Which of 8 crystals of space group Cmm2 has a density of states near the Fermi level of 0.52 states/eV per atom, within 0.01 states/eV per atom? To find out, I calculated the density of states near the Fermi level of the candidates one at a time with PBE in SIESTA. Earlier calculations provide the mean nearest-neighbour distance for all of the candidates, which I list here.

| candidate | mean nearest-neighbour distance (Å) |
|---|---|
| AlW | 2.6951 |
| TaAgW2 | 2.7503 |
| TaW | 2.7675 |
| NbW | 2.7746 |
| TaW2Mo | 2.7475 |
| TaNbW2 | 2.7619 |
| WMo | 2.7427 |
| TiTaW2 | 2.7504 |

Among crystals of space group Cmm2, a larger mean nearest-neighbour distance has mostly gone together with a higher density of states near the Fermi level in earlier results, and this guided the search. The search began with TaNbW2, which gave 0.69 states/eV per atom. To bring the value down, the next crystal needed a smaller mean nearest-neighbour distance. I took WMo, with 2.7427 Å, and the result was 0.55 states/eV per atom. The result being too high, the next candidate was AlW, which has a smaller mean nearest-neighbour distance (2.6951 Å). It gave 0.51 states/eV per atom. This is the crystal I was looking for, so the search ends here.